### Finding the strain along [001] under uniaxial stress at which Ti3PtSi4 (Pm) has the desired density

To find the strain along [001] under uniaxial stress at which Ti3PtSi4 (Pm) has a density of 6.416 g/cm³ (within 0.005 g/cm³), I ran r2SCAN calculations in VASP. We can run the calculations at -4.5, -3, -1.5 and 0 % and at no other setting.

The first run, at −4.5 %, gives 6.451 g/cm³. So far the value is too high. The next setting follows from the fact that stretching a crystal usually lowers its density, which points to −3 %. Its result is 6.418 g/cm³. That result is within the tolerance of the target, which ends the search.